Among 12 crystals that contain yttrium, we look for one with a band gap of 3.1 eV, within 0.1 eV. We calculate candidates one by one with AM05 in Quantum ESPRESSO. The calculations start from crystal structures that r2SCAN has already relaxed. We already know the mean atomic mass of every candidate, as the table shows.

```
candidate  structure  mean atomic mass (u)
KYSn2O6        Fm-3m                  46.1
YSc2Ga2N5        R3m                  38.8
LaYSc2O6      P4/mmm                  41.4
LaY              R3m                 113.9
YS         rock salt                  60.5
LaYAl2O6      P4/mmm                  37.8
Y3Sc2InN6         Cm                  46.3
LaYMgO4         I4mm                  45.2
Ba2YCu3O8     P4/mmm                  48.7
Y3Sc2AlN6         Cm                  39.0
YAgGe          P-62m                  89.8
YSe        rock salt                  83.9
```

The choice follows a trend seen in earlier results for crystals that contain yttrium. Those with a higher mean atomic mass mostly have a smaller band gap.

For LaY, our first candidate, the band gap is 0.0 eV.

The value is too low. Next comes Y3Sc2InN6, whose mean atomic mass of 46.3 u is lower, and it gives 0.4 eV.

Since the value lies below the target, we move to a lower mean atomic mass and take YSc2Ga2N5, at 38.8 u. It yields 0.8 eV.

The result falls short, so we pick LaYAl2O6, whose mean atomic mass is lower at 37.8 u. We obtain 3.1 eV.

With this crystal the search is complete after four runs, since it is the one we are looking for.